At which shear strain between [11-20] and [0001] does the mean nearest-neighbour distance of RbYS2 (R-3m) reach 2.8680 Å, within 0.0010 Å? To answer this, we ran PBEsol calculations in VASP. Runs exist for 0, +1.2, +2.4 and +3.6 % and for no other settings.

A first calculation at 0 % comes out at 2.8769 Å.

An extreme setting was tried first. The value there is too high. Only one direction is left open. Setting +2.4 % is run next. It yields 2.8582 Å.

Drawing a straight line through the last two results puts the target near +1.1 %. The nearest setting we can use is +1.2 %, with a result of 2.8676 Å.

This lands within the tolerance around the target of 2.8680 Å, so no further runs are needed.

For reference, this is the full set of runs, in the order in which we made them.

| strain (%) | mean nearest-neighbour distance (Å) |
|---|---|
| 0 | 2.8769 |
| 2.4 | 2.8582 |
| 1.2 | 2.8676 |